A formation energy of -0.39 eV/atom, within 0.06 eV/atom, is the target for a search among 12 crystals of space group P3m1 that contain nitrogen. Each candidate is calculated in turn with PBE in Quantum ESPRESSO. Earlier calculations give the volume per atom of every candidate, as listed in the following table.

\begin{tabular}{lr}
\hline
candidate & volume per atom (Å³) \\
\hline
HgGeAsN & 20.680 \\
InPN2 & 13.926 \\
ZnIn6GeN8 & 14.895 \\
Ga8P3N5 & 14.867 \\
CrW3N4 & 11.585 \\
VWCN & 9.702 \\
Al3Ga2In3N8 & 12.862 \\
Ga5In3As4N4 & 19.097 \\
TaNbN2 & 13.175 \\
Ti8VAlC3N3 & 11.611 \\
W3Mo5N8 & 10.175 \\
Ti8V2C3N3 & 11.522 \\
\hline
\end{tabular}

A trend is known from earlier results for crystals of space group P3m1 that contain nitrogen: a larger volume per atom mostly goes with a higher formation energy. It is applied here to guide the choice. A value of -0.23 eV/atom is calculated for the first candidate, Ga8P3N5. A smaller volume per atom is sought because the last value is too high. The candidate InPN2 (13.926 Å³) is taken and gives 0.41 eV/atom. A step away from the target is seen for InPN2, against the rule of thumb. The volume per atom is thus not all that matters. The search is resumed. With the result too high, VWCN is calculated next, as its volume per atom of 9.702 Å³ is smaller. The value obtained is -0.57 eV/atom. A straight line through the last two results puts the target at a volume per atom of about 10.478 Å³. Of the remaining candidates, W3Mo5N8 comes nearest (10.175 Å³) and gives -0.35 eV/atom. This result is close enough to -0.39 eV/atom, and the crystal is taken as the one sought. In total, four runs were made.